**The density of crystals of space group P4mm that contain nitrogen: a search for a wanted value**

Among 9 crystals of space group P4mm that contain nitrogen, we look for one whose density is 7.22 g/cm³, to within 0.20 g/cm³. Each candidate is calculated separately with HSE06, using the unnamed code.

We already know the mean atomic mass of each crystal, and the table gives these values.

```
candidate  mean atomic mass (u)
Ti2Nb2CN3                 41.95
TiMoCN                    42.46
TiVCN                     31.21
Nb2V2CN3                  42.72
Hf2Nb2CN3                 74.60
Ta2CrRuN2                 90.50
HfTiCN                    63.09
TiNbCN                    41.70
Zr2Nb2CN3                 52.79
```

Earlier results for crystals of space group P4mm that contain nitrogen show that those with a higher mean atomic mass mostly have a higher density. We use this to guide the choice of candidates.

1. For Ti2Nb2CN3, the first crystal we calculate, the density is 6.90 g/cm³.
2. Since the value is too low, the next candidate should have a higher mean atomic mass. We take Nb2V2CN3, with 42.72 u, which gives 7.30 g/cm³.

This crystal is the one we were looking for, so the search ends here.